The question was which of 15 crystals that contain molybdenum has a mean nearest-neighbour distance of 2.094 Å, within 0.030 Å. The mean nearest-neighbour distance had to be calculated with MACE-MPA-0 in MACE 0.3.16 for one candidate at a time. Below is the mean atomic mass of every candidate, which did not need to be calculated:

```
candidate	structure	mean atomic mass (u)
TiAlMo2	Heusler	66.69
TaVMoO8	Cm	41.44
Nb2Ru9Mo	P4/mmm	99.28
Cs2TlMoF6	Fm-3m	68.01
LaMo6Se8	R-3	89.76
NiMo3	Cu3Au type	86.64
WMoB8	C2/m	36.63
Ga2Fe3Mo3C2	P-4m2	61.89
Hf2MoN3	I4/mmm	82.49
SrCaMoO4	I4mm	41.09
IrMoSi	half-Heusler	105.42
TaMo2	I4/mmm	124.28
Co4Ni5Mo3	P4/mmm	68.09
TiNbMoSi6	P2	45.03
CuPtRuMo9	P4mm	101.94
```

Among crystals that contain molybdenum, a higher mean atomic mass has mostly gone together with a larger mean nearest-neighbour distance in earlier results, and this guided the search.

I began with Nb2Ru9Mo, whose mean nearest-neighbour distance came out as 2.735 Å. The result being too high, the next candidate was TiNbMoSi6, which has a lower mean atomic mass (45.03 u). It gave 2.547 Å. This value is too high. A lower mean atomic mass was called for, so I chose WMoB8, at 36.63 u, which gave 1.897 Å. The last two results, taken on a straight line, point to a mean atomic mass of about 39.18 u. With 41.09 u, SrCaMoO4 comes nearest of the remaining candidates, and its result was 2.111 Å. The search can stop here, as this crystal matches the target value, 2.094 Å.